Screening crystals that contain lithium by entropy at 298 K

The entropy at 298 K of 15 crystals that contain lithium is not yet known. One with 28.4 J/(K·mol of atoms), within 0.5 J/(K·mol of atoms), is wanted. They are calculated one at a time with PBEsol in VASP. The mean nearest-neighbour distance of each candidate is known from earlier calculations. The table lists it.

```
candidate	mean nearest-neighbour distance (Å)
BaSrLi2P2 (Imm2)	2.7629
LiAl2Ru (Heusler)	2.5891
Li4Zn4As3P (P-43m)	2.5008
LiGa (Fd-3m)	2.6635
Li2InAg (F-43m)	2.8070
Li3As (P6_3/mmc)	2.5276
LiBr (zinc blende)	2.5144
KLiSe (P4/nmm)	2.8505
LiCu (P4/mmm)	2.5121
Ba3SrLi4P4 (C2/m)	2.7901
LiTiO2 (I4_1/amd)	2.0148
Li3AuO (Pm-3m)	2.1150
BaLi (CsCl type)	3.7480
RbLiO (P4/nmm)	2.2858
LiGa2Ir (Heusler)	2.6051
```

Earlier results on crystals that contain lithium give a trend. Where the mean nearest-neighbour distance is larger, the entropy at 298 K is mostly higher. The choice of candidate follows it.

The first calculation, for RbLiO, gives 26.3 J/(K·mol of atoms).

This is below the target. A candidate with a larger mean nearest-neighbour distance is needed, and Li4Zn4As3P (2.5008 Å) is chosen. It gives 28.4 J/(K·mol of atoms).

Its value meets the target of 28.4 J/(K·mol of atoms). This is the crystal that was looked for.